Determination of the pressure required for a target lattice parameter b in MnFe2Ni9 (Cmmm)

Calculations at the MEAM level with LAMMPS 22 Jul 2025 were used to find the pressure for which the lattice parameter b of MnFe2Ni9 (Cmmm) equals 15.03 Å to within 0.01 Å. No runs are possible at settings other than 0, 3, 6 and 9 GPa.

A value of 15.11 Å resulted from the initial run at 0 GPa. The value obtained so far was too high. Since pressure usually shortens the lattice parameters, the search moved to 6 GPa, which gave 14.96 Å. A straight line through the last two runs reaches the target at about 3.2 GPa. The nearest available setting, 3 GPa, gave 15.03 Å. Agreement within the tolerance was thereby reached after three runs, and the search was ended.